The question is at which share of S replaced by Se the mean nearest-neighbour distance of SnS2 (single layer) reaches 2.60 Å, within 0.01 Å. Calculations with LDA in VASP answer it. Each run must use one of the settings 0, 12.5, 50, 75 and 100 %.

The first run, at 75 %, gives 2.64 Å. The target is lower. With one run only, the way to go is unclear. The next run is at 12.5 %. It gives 2.57 Å. By a linear estimate, the target lies near 39 %. The next run uses 50 %, which is nearest. It gives 2.60 Å. The result matches the target of 2.60 Å within the tolerance. The search stops after three runs.